We want the lattice parameter a of PtS (P4_2/mmc) to be 3.371 Å, give or take 0.006 Å. The setting we change is the pressure. Each run is a PBEsol calculation in CP2K. The calculations can be done at 0, 2.5, 5, 7.5 and 10 GPa. No other settings are available.

At 0 GPa, the first run gives 3.463 Å. The last value was too high. Since pressure usually shortens the lattice parameters, the right move is toward 2.5 GPa. The result there is 3.432 Å. Using a straight line through the last two runs, we expect the target near 7.4 GPa. The closest setting is 7.5 GPa, and it gives 3.374 Å. That falls within the tolerance. We are done after three runs.